Finding the biaxial strain in the (11-20) plane that gives BaSi2 (CdI2 type) a wanted volume per atom

Using MS1 in VASP, the volume per atom of BaSi2 (CdI2 type) is calculated at several values of the biaxial strain in the (11-20) plane until it comes to 25.1 Å³, within 0.1 Å³. The calculations are limited to -1.5, -0.75, 0, +0.75 and +1.5 %, and no other settings are possible.

The first run, at 0 %, gives 25.7 Å³. The value so far is too high. Since stretching a crystal usually gives it more volume, the next setting should lie on the side that corrects this, so the next run uses −0.75 %. It gives 25.4 Å³. A straight line through the last two runs reaches the target at about −1.50 %. The nearest available setting is −1.5 %, which gives 25.1 Å³. This is within the tolerance, so the search stops here.